The strain along [110] under uniaxial stress at which the density of TaNbB2O8 (I-4m2) reaches 6.44 g/cm³, within 0.01 g/cm³, is sought here by calculations with MACE-MPA-0 in MACE. The settings considered here are restricted to -1, 0, +1 and +2 %.

The first run, at 0 %, yields 6.42 g/cm³.

It is known that stretching a crystal usually lowers its density. With the current value too low, the calculation was therefore repeated at -1 %, which yielded 6.44 g/cm³. With this value, the target of 6.44 g/cm³ is met within the tolerance, so the search was ended after two runs.